# The thickness of a film with (010) faces at which LaAu (Cmcm) attains a specified mean nearest-neighbour distance

At which thickness of a film with (010) faces does the mean nearest-neighbour distance of LaAu (Cmcm) reach 3.0829 Å, within 0.0030 Å? This is determined here through r2SCAN calculations in VASP 6.6.1. Results can be obtained at 5.7, 11.4, 17 and 22.7 Å. Intermediate or additional settings are not available.

Starting at 22.7 Å, the value obtained is 3.1459 Å. An extreme setting was used for the first run, and the resulting value exceeded the target. The remaining settings all lie on one side of it. Of these, 11.4 Å came next and gave 3.1341 Å. The direction was correct, though the step was too small. At 5.7 Å, further on, the value is 3.0827 Å. The target is thereby reached within the tolerance, which ends the search after a total of three runs.